**A search over pressure for a chosen density of Fe2GeP (P-6m2)**

Calculations with PBEsol in VASP were used to determine at which pressure the density of Fe2GeP (P-6m2) came to 7.606 g/cm³, within 0.020 g/cm³. Runs could be performed only at 0, 2.5, 5, 7.5 and 10 GPa.

Starting at 7.5 GPa, the first result was 7.527 g/cm³.

Because pressure raises the density, and the value obtained so far was too low, the appropriate next setting was 10 GPa. It gave 7.606 g/cm³.

That value was close enough to 7.606 g/cm³, and no further runs were made. In total the search took two runs.